At which pressure does the density of AlB2N3 (Cmc2_1) come to 3.482 g/cm³, within 0.009 g/cm³? Calculations with optB88-vdW in VASP give the answer. Calculations are available only at the following settings: 0, 4, 8, 12 and 16 GPa.

The first run, at 0 GPa, gives 3.427 g/cm³. Given that the value is too low and that pressure raises the density, the appropriate next setting is 4 GPa. It yields 3.476 g/cm³. With this result the target of 3.482 g/cm³ is met, and the search ends.